Finding the biaxial strain in the (100) plane that gives ZrO2 (Pca2_1) a target maximum zone-centre phonon frequency without LO shift

Target: a maximum zone-centre phonon frequency without LO shift of 657.20 cm⁻¹ ± 2.00 cm⁻¹ for ZrO2 (Pca2_1). The setting varied is biaxial strain in the (100) plane, and each run is a PBE calculation in VASP 6.6.1. The available settings are limited to 0, +1, +2 and +3 %.

A first calculation at +2 % returns 670.99 cm⁻¹.

Being too high, the first result leaves the direction open. A second run at +3 % returns 656.99 cm⁻¹.

This is within the tolerance of the target, so the search ends here.